Which of 11 crystals of three elements has a band gap of 6.8 eV, within 0.2 eV? To find out, I calculated the band gap for one candidate at a time. I used PBEsol0 in VASP 6.6.1. The atomic positions and cells were relaxed with r2SCAN beforehand.

The table below shows the known mean atomic mass of each candidate.

```
candidate         structure  mean atomic mass (u)
TaNbTe8                P422                   129
TiSiO4                   P2                    23
Si3GeO8                Cmmm                    24
BaTiO3     cubic perovskite                    47
TaPO5                  C2/c                    42
Sc3GaN4                C2/m                    33
InAlSb2                P3m1                    96
AlCuSe2                 R3m                    62
CsVBr3             P6_3/mmc                    85
AlInO3                  R-3                    38
Na4SnO3                  Cc                    32
```

The choice of candidate follows earlier results. For crystals of three elements, the band gap mostly falls as the mean atomic mass rises.

1. For the first run, I chose TaNbTe8. Its calculated band gap is 0.0 eV.
2. The result falls short of the target. The next crystal needs a lower mean atomic mass. Si3GeO8 fits this with 24 u. Its result is 6.9 eV.

The target of 6.8 eV is met within the tolerance. The search over crystals took two runs.